Among 12 crystals that contain boron, I am looking for one with a density of states near the Fermi level of 0.39 states/eV per atom, within 0.02 states/eV per atom. I calculate the density of states near the Fermi level one candidate at a time with PW91 in FLEUR. The crystal structures used here had already been relaxed with PBE before I ran these calculations.

The following table lists the known mean atomic mass for each candidate.

```
candidate   structure  mean atomic mass (u)
VB          rock salt                 30.88
Cd3Pb3B2C2      P-6m2                100.45
Ti6Si2B         P-62m                 39.35
Cd3Ge3B2C2      P-6m2                 60.08
FePdB2           Amm2                 45.97
FeCoMo4B4        P4/m                 54.18
VB               Cmcm                 30.88
Ta6Si2B         P-62m                128.08
NbVBC             R3m                 41.67
MgB2           P6/mmm                 15.31
FePtB2           Amm2                 68.14
MoB4             Immm                 27.84
```

Earlier results for crystals that contain boron show that those with a higher mean atomic mass mostly have a higher density of states near the Fermi level, and I used this to guide my choice. I started with Ta6Si2B. Its density of states near the Fermi level comes out as 1.00 states/eV per atom. Since the result is too high, I moved to FePdB2, whose mean atomic mass is lower at 45.97 u. The result is 0.39 states/eV per atom. With this result, I have found the crystal I was looking for, after two runs.